This section looks for one among 15 crystals that contain gallium with an effective hole mass of 0.619 mₑ, within 0.030 mₑ. Candidates are calculated one at a time with PBEsol in GPAW. Below, the minimum direct gap of each candidate is given. All values stem from earlier calculations.

```
candidate       structure  minimum direct gap (eV)
GaInSe3              C2/m                     1.07
Ga2GeTe             I-42d                     0.30
MgGa2S4              Cccm                     2.34
GaInP2               P3m1                     0.69
Al3Ga4As7              P1                     1.03
Zn2GaCuS4           I-42m                     1.23
Al2Ga3InAs6          P31m                     0.42
KGaS2               I-42d                     2.50
Al2GaF9            P4/mmm                     5.70
Al2GaInSb4           Pmm2                     0.55
Ga2Se3                 Cc                     1.04
BaGa2As2           P2_1/c                     1.26
Al5Ga2InSb2As6         Pm                     0.60
Ga3AlAs4             Pmm2                     0.72
SrGaSnH              P3m1                     0.63
```

The choice is guided by earlier results. For crystals that contain gallium, those with a larger minimum direct gap mostly show a larger effective hole mass. The first calculation is for Al2Ga3InAs6. Its effective hole mass is 0.112 mₑ. The result is too low. The next candidate is BaGa2As2, with a larger minimum direct gap of 1.26 eV. It gives 0.419 mₑ. By a linear estimate, the target needs a minimum direct gap of about 1.81 eV. Among the remaining crystals, MgGa2S4 is closest (2.34 eV). It gives 0.602 mₑ. So this crystal meets the target of 0.619 mₑ. The search stops.